**Finding the share of Si replaced by Ge that sets the entropy at 298 K of Mg2Si (antifluorite)**

We ask at which share of Si replaced by Ge the entropy at 298 K of Mg2Si (antifluorite) reaches 27.3 J/(K·mol of atoms), within 0.2 J/(K·mol of atoms). LDA calculations in VASP answer this. Calculations are available only at 0, 25, 50 and 75 %.

The first run, at 0 %, gives 25.2 J/(K·mol of atoms).

The search began at an end of the available settings. That result falls short of the target. The next candidate is 50 %, on the only side left. It yields 27.2 J/(K·mol of atoms). The target is reached at 50 %, with 27.2 J/(K·mol of atoms). In total, we made two runs.